Finding a crystal with a given minimum optical phonon frequency among crystals of space group I4/mcm

Here is the question. Which of these 11 crystals of space group I4/mcm has a minimum optical phonon frequency of 100.42 cm⁻¹, within 3.00 cm⁻¹? We calculate the minimum optical phonon frequency one candidate at a time, with PET-OMAD-S in UPET. First, the known values. Earlier calculations give each candidate's bulk modulus, as listed here.

```
candidate  bulk modulus (GPa)
Ti2Ir                     142
Ti2Fe                     138
NaPdPSe4                   19
KInSe2                     22
Nb5Sn3                    157
Sr5Ge3H                    32
Ta2Be                     172
Sc2Ir                     104
KBrF4                      20
HfV4Si3                   171
Ta2Co                     207
```

Earlier results for crystals of space group I4/mcm show a trend. Those with a higher bulk modulus mostly have a higher minimum optical phonon frequency. We use this to guide the choice.

The search begins with KInSe2. Its minimum optical phonon frequency is 62.32 cm⁻¹.

That is too low. So we want a crystal whose bulk modulus is higher. We take Sc2Ir, with a bulk modulus of 104 GPa. It gives 101.42 cm⁻¹.

That is close enough to the target. This crystal is the one, and it took two runs to find.